The task is to find the strain along [001] under uniaxial stress that brings the volume per atom of InP (zinc blende) to 25.23 Å³, within 0.02 Å³, using PBEsol in Quantum ESPRESSO 7.5. Here the choice is fixed in advance: a run is possible at -3, -1.5, 0, +1.5 and +3 % and at no other setting.

First we try 0 %, which gives 25.33 Å³. With the value too high, and given that stretching a crystal usually gives it more volume, the next setting to try is -3 %. It gives 25.12 Å³.

A straight line through the last two runs hits the target at about -1.4 %. The nearest available setting is -1.5 %, and there we get 25.22 Å³. So we are within the tolerance of the target and can stop here.

Here are all the runs from above, listed in the order they were done.

```
strain (%)  volume per atom (Å³)
0                          25.33
-3                         25.12
-1.5                       25.22
```